### Finding the thickness of a film with (010) faces at which CaF2 (Pnma) has a desired ionisation energy

The aim was to find the thickness of a film with (010) faces at which CaF2 (Pnma) attained an ionisation energy of 8.45 eV within 0.08 eV. Calculations were performed with PBEsol in GPAW. Only the settings 3.6, 5.3, 7.1 and 8.9 Å were available for the calculations.

The first run, at 8.9 Å, gave 7.70 eV. With the first result too low at an end of the available range, all remaining candidates lay on a single side. 7.1 Å was tried next and gave 7.87 eV. The last step went in the right direction but not far enough, so the next run was made further on, at 5.3 Å. It gave 8.47 eV. This met the target of 8.45 eV within the tolerance, completing the search after three runs.